**Adjustment of biaxial strain in the (001) plane to obtain a prescribed volume per atom for HfTi2N3 (C2/m)**

It is to be determined at which biaxial strain in the (001) plane the volume per atom of HfTi2N3 (C2/m) reaches 10.0 Å³, within 0.1 Å³. This is answered by calculations with PBE in CP2K. No setting other than -3, -1.5, 0, +1.5 and +3 % can be used in a run.

Starting at 0 %, the first result is 10.4 Å³. Because stretching a crystal usually gives it more volume and the current value is too high, −1.5 % is chosen for the next run. It yields 10.2 Å³. A straight line through the last two runs reaches the target at about −3.0 %. The nearest available setting, −3 %, is used next and gives 9.9 Å³. The search therefore ends, the target of 10.0 Å³ having been reached within the tolerance after three runs.

The runs are summarized in the following table in chronological order.

| strain (%) | volume per atom (Å³) |
|---|---|
| 0 | 10.4 |
| −1.5 | 10.2 |
| −3 | 9.9 |